Crystals of three elements screened for a target volume per atom

The task is to find a crystal among 14 crystals of three elements whose volume per atom is 14.3 Å³. A deviation of 0.9 Å³ is allowed. We calculate one candidate after another with PBE in VASP 6.6.1. Each candidate comes with a known mean atomic mass. Here are the values.

| candidate | mean atomic mass (u) |
|---|---|
| Ga2GeO2 (P4_2/mmc) | 48.8 |
| Zn3CdTe4 (Pm) | 102.4 |
| HfBi2I6 (Fm-3m) | 150.9 |
| TiMnS2 (P-4m2) | 41.7 |
| Sr3Sc4Ta (P-43m) | 78.0 |
| MgNb2O4 (Pmma) | 39.2 |
| Sc2GaN3 (P-3m1) | 33.6 |
| Sc2Ga4S (P-4m2) | 57.3 |
| CdTeS4 (I4/mmm) | 61.4 |
| Sn2As2Te (P-4m2) | 103.0 |
| Ti2NbC3 (P-6m2) | 37.4 |
| TaPtS3 (cubic perovskite) | 94.4 |
| CrSiS (P-6m2) | 37.4 |
| CaBeSe (P6_3/mmc) | 42.7 |

Earlier data on crystals of three elements help here. In these, the volume per atom is mostly larger where the mean atomic mass is higher. This tells us which candidate to try.

First comes Sr3Sc4Ta. The calculated volume per atom is 33.1 Å³.

The result is above the target. The next candidate should have a lower mean atomic mass. We take Sc2GaN3, whose mean atomic mass is 33.6 u. It gives 10.9 Å³.

A linear estimate from the last two results points to a mean atomic mass near 40.4 u. The closest remaining candidate is MgNb2O4 (39.2 u). The result is 11.2 Å³.

The last result is too low. We therefore try Ga2GeO2, whose mean atomic mass of 48.8 u is higher. This gives 14.3 Å³.

The tolerance is met. We have found the crystal we were looking for.